## Screening crystals of space group Cmmm that contain oxygen for a given band gap

This brief looks among 13 crystals of space group Cmmm that contain oxygen for one with a band gap of 2.8 eV, with a tolerance of 0.1 eV. Runs use SCAN in VASP 6.6.1, one candidate at a time.

Known formation energies from earlier calculations, one per candidate:

| candidate | formation energy (eV/atom) |
|---|---|
| HfGe2SnO8 | -2.32 |
| HfGeO4 | -2.81 |
| HfSiO4 | -3.25 |
| ZrGe2SnO8 | -2.28 |
| AlWO4 | -2.69 |
| Si2GeSnO8 | -2.33 |
| LuNbO4 | -3.36 |
| SiPbO4 | -1.72 |
| RuWO4 | -1.69 |
| TiSiO4 | -3.11 |
| Si2SnPbO8 | -2.02 |
| GePbO4 | -1.30 |
| TiGeO4 | -2.64 |

Earlier results for crystals of space group Cmmm that contain oxygen show that those with a higher formation energy mostly have a smaller band gap. I use this to guide the choice. Starting with HfSiO4, I obtain 2.4 eV. Too low. I pick LuNbO4, with a lower formation energy of -3.36 eV/atom, and get 2.7 eV. It matches the target of 2.8 eV, and I stop after two runs.